The aim is a maximum zone-centre phonon frequency without LO shift of 516.6 cm⁻¹ for MgZnO2 (P-6m2), with a tolerance of 1.0 cm⁻¹. The required strain along [1-100] under uniaxial stress is located by a series of PBEsol calculations in GPAW 26.7.0. The settings considered here are restricted to -2, -1, 0, +1 and +2 %.

At -2 %, a value of 524.7 cm⁻¹ is obtained.

The first calculation used the setting at one end of the range and gave a value above the target. The search was accordingly restricted to the remaining side, where 0 % yielded 509.0 cm⁻¹.

A linear estimate from the last two runs places the target near -1.0 %. The closest setting available is -1 %, and it yields 517.1 cm⁻¹.

With this value, the target of 516.6 cm⁻¹ is met within the tolerance, so the search was ended after three runs.